## Finding a match for a given transverse speed of sound in crystals of three elements

There are 9 crystals of three elements. We need one with a transverse speed of sound of 2.05 km/s within 0.10 km/s. Each candidate is run separately with SevenNet-l3i5 in SevenNet 0.13.0. The candidates and their mean nearest-neighbour distance, as found in earlier calculations, are as follows.

```
candidate        mean nearest-neighbour distance (Å)
Hf3C2N (I4/mmm)                                 2.29
ZrSnSe3 (R3m)                                   2.64
ZrZnO3 (R3c)                                    2.03
Sc2GaN3 (P-3m1)                                 2.21
Ti3MoN2 (Imm2)                                  2.06
TiSi4C5 (R3m)                                   1.91
WMoN2 (Pmm2)                                    2.19
BaTiSe3 (P3m1)                                  2.76
Mo3As2P (R32)                                   2.52
```

Guide for the choice: among crystals of three elements, a larger mean nearest-neighbour distance has mostly come with a lower transverse speed of sound in earlier results.

Start: Sc2GaN3, with a transverse speed of sound of 3.93 km/s. Too high. Next is a crystal with a larger mean nearest-neighbour distance: BaTiSe3, at 2.76 Å. It gives 1.37 km/s. By a straight line through the last two results, the target lies near 2.61 Å in mean nearest-neighbour distance. ZrSnSe3 is closest at 2.64 Å. It gives 1.46 km/s. Too low, so we look for a smaller mean nearest-neighbour distance. Mo3As2P has 2.52 Å. It gives 2.71 km/s. Search closed. Based on the results so far and the search rule, the target crystal should have a mean nearest-neighbour distance between 2.52 Å and 2.64 Å. No untried candidate falls in that range. The closest result was that of ZrSnSe3, at 1.46 km/s.